# Finding the pressure that gives CoNiPt2Si2 (R3m) a target mean nearest-neighbour distance

At what pressure does the mean nearest-neighbour distance of CoNiPt2Si2 (R3m) reach 2.2266 Å, to within 0.0030 Å? This is answered with a series of r2SCAN calculations in GPAW 26.7.0. The workflow supports runs at the following settings only: 0, 5, 10 and 20 GPa.

A first calculation at 0 GPa returns 2.2914 Å. At this point the result is too high. It is known that pressure usually brings the atoms closer together, so the search moves to 5 GPa, obtaining 2.2729 Å. Drawing a straight line through the two most recent points suggests about 17.5 GPa. The closest setting that can be used is 20 GPa, yielding 2.2259 Å. The result is close enough to 2.2266 Å, and the search stops here after three runs.